Which of the 13 crystals that contain cadmium has a maximum zone-centre phonon frequency without LO shift of 137 cm⁻¹, within 20 cm⁻¹, is found by calculating candidates in turn with PET-OMat-S in UPET 0.3.1. The table below gives the known mean atomic mass of each candidate.

```
candidate     structure  mean atomic mass (u)
Mg3Zn3Cd2Te8       Cmm2                  94.7
ZnCd2TeSe2         Immm                  96.0
CsCd4P3          P4/mmm                  84.4
Pr2TiCdO6         Fm-3m                  53.8
Cd2GePbAs4          I-4                 100.5
TmCd          CsCl type                 140.7
Cd2Fe3Co3C2        P4mm                  59.3
HfCd2GeO6            R3                  57.2
LiLaCdAs2          Pmmm                  81.6
MgCd2CuS4          P3m1                  55.1
Be2Cd5S7            R3m                  57.5
BaCaCd4Sb4         P2/m                 111.4
Mg3CdTe3Se       P4/mmm                  80.9
```

Earlier results for crystals that contain cadmium show that those with a higher mean atomic mass mostly have a lower maximum zone-centre phonon frequency without LO shift. This guides the choice of the next candidate. The search begins with Cd2Fe3Co3C2, which gives 606 cm⁻¹. Too high. Next is a crystal with a higher mean atomic mass, namely BaCaCd4Sb4 (111.4 u), which gives 142 cm⁻¹. The tolerance is met, and the search ends with this crystal.